Calculations with PBE in VASP are used to find which of 9 films that contain tin reaches an ionisation energy of 4.520 eV, within 0.100 eV. We go through the candidates one by one.

Before we begin, it helps to see what is known. Earlier calculations give the following mean nearest-neighbour distances for the candidates.

```
candidate         crystal structure                   film  mean nearest-neighbour distance (Å)
SnPb2SeS2(11-20)               P3m1                  6.4 Å                               2.6589
GeSnN2(010)                    Ima2                  3.9 Å                               1.8831
SiSnSO3(100)                      –  9 Å, S at the surface                               1.8982
HfSnO4(100)                    Cmmm                  6.8 Å                               2.0163
GeSnO4(010)                P2_12_12                 10.2 Å                               1.8831
SnTe(001)                 rock salt                 16.0 Å                               3.0705
LuAuSn(110)            half-Heusler                  4.7 Å                               2.7932
CdSnSb2(11-20)                  R3m                  9.4 Å                               2.8168
Sn2TeS3(110)                   Imm2                 16.3 Å                               2.6309
```

Among films that contain tin, a larger mean nearest-neighbour distance has mostly gone with a lower ionisation energy in earlier results. This helps us decide which candidate to try.

The first candidate is SnTe(001), which gives 4.216 eV. Too low. To bring the value up, we move to a smaller mean nearest-neighbour distance. The next candidate is CdSnSb2(11-20) with 2.8168 Å, and it gives 4.538 eV. This crystal meets the target of 4.520 eV. The search took two runs.